### Screening crystals of space group Pm-3m for a chosen volume per atom

With PET-MAD-S 1.6+D3(BJ) in UPET, the volume per atom of 9 crystals of space group Pm-3m is calculated in turn to find one within 0.50 Å³ of 35.65 Å³. For all candidates the mean atomic mass is known beforehand:

| candidate | mean atomic mass (u) |
|---|---|
| Ca3PCl3 | 36.79 |
| Na8SeS3 | 29.92 |
| Ba3CaBr8 | 90.94 |
| Ba3CaF8 | 50.34 |
| Ba3CaCl8 | 61.31 |
| CsK3F4 | 40.77 |
| NaLi3Cl4 | 23.20 |
| Ba3AsN | 100.18 |
| SrB6 | 21.78 |

In earlier results for crystals of space group Pm-3m, mean atomic mass and volume per atom mostly rise together, a higher mean atomic mass coming with a larger volume per atom. The next candidate is chosen accordingly.

The search starts with Ca3PCl3: 25.77 Å³. The value is too low, so Ba3CaBr8 is tried next for its higher mean atomic mass of 90.94 u. It gives 35.52 Å³. This crystal is the one looked for, found after two runs.